Consider Y3Al3In2N8 (Cm). Calculations with PBEsol in VASP 6.6.1 are used to find the biaxial strain in the (001) plane at which its density equals 6.166 g/cm³, to within 0.009 g/cm³. In this exercise the calculations can be carried out only at the settings -2.4, -1.6, -0.8 and 0 %, so the answer must be chosen from among these values.

At 0 %, the starting point, the result is 6.097 g/cm³. So far the value is too low. Since stretching a crystal usually lowers its density, the next setting should lie on the side that corrects this, and we therefore try -1.6 %, which gives 6.218 g/cm³. A linear estimate from the last two points puts the target at roughly -0.91 %, so the next run is at -0.8 %, the nearest setting we can use. It yields 6.160 g/cm³. This falls within the tolerance, and with it the search ends after three runs in all.